Calculations with MACE 0.3.16 at the MACE-MPA-0+D3(BJ) level are used to find the biaxial strain in the (001) plane at which BaCuF4 (Cmc2_1) has a volume per atom of 15.017 Å³ ± 0.050 Å³. The data set contains runs at -1.5, 0, +1.5 and +3 % and at no other settings.

A first calculation at +3 % gives 15.398 Å³. 0 % is chosen next. The value so far is too high, and stretching a crystal usually gives it more volume. The run with 0 % gives 14.917 Å³. Since the target is bracketed by 0 % and +3 %, +1.5 % is tried next. It gives 15.151 Å³. The target 15.017 Å³ is bracketed but not met. The results for 0 % and +1.5 %, two neighbouring settings, both miss the tolerance. 0 % is the closer of the two, with 14.917 Å³. A linear fit through both results meets 15.017 Å³ at about +0.6 %.